Among 13 crystals that contain germanium, we look for one whose band gap is 2.201 eV, to within 0.100 eV. Each candidate is calculated separately with LDA, using GPAW. All structures had first been relaxed with PBE, and the calculations were then done on those structures.

Below, the candidates are listed with their mean atomic mass, which we know beforehand.

| candidate | mean atomic mass (u) |
|---|---|
| Mg8Si2GeSn (I4/mmm) | 36.8 |
| InGeSbS4 (I-4m2) | 62.5 |
| Ge2Bi2O7 (Fd-3m) | 61.4 |
| TiGeO4 (Pnc2) | 30.7 |
| SiGeTeS3 (P1) | 54.1 |
| NbNiSi2Ge2 (F222) | 58.8 |
| SiGeN2O (Cm) | 28.9 |
| Mg2GeSnO6 (R3) | 33.6 |
| SiGeSn (Pmna) | 73.1 |
| CsGeI2Br (Fmmm) | 107.8 |
| ZrSi4GeN8 (Pm) | 27.7 |
| Si2Ge3SnN8 (Pm) | 36.1 |
| Zn2GeAsP (P4mm) | 61.9 |

To choose among the candidates, we use a trend seen in earlier results for crystals that contain germanium: those with a higher mean atomic mass mostly show a smaller band gap.

We begin with Ge2Bi2O7, which gives 1.930 eV.

We are below the target, and a crystal with a lower mean atomic mass comes next: SiGeTeS3, at 54.1 u. Its result is 1.322 eV.

The result for SiGeTeS3 moved away from the target, against the rule of thumb, so the mean atomic mass is not all that counts. We continue the search. Since the value is too low, the next candidate should have a lower mean atomic mass. We take Mg8Si2GeSn, with 36.8 u, which gives 0.000 eV.

This result for Mg8Si2GeSn lies further from the target, which the rule of thumb did not predict. So the mean atomic mass is only part of the picture, and we carry on. Since the value is too low, the next candidate should have a lower mean atomic mass. We take SiGeN2O, with 28.9 u, which gives 3.330 eV.

The last two results give a linear estimate. The target should lie at a mean atomic mass of about 31.6 u. Among those left, TiGeO4 is closest at 30.7 u. It yields 2.283 eV.

Since this falls within the tolerance, this crystal is the answer, found after five runs.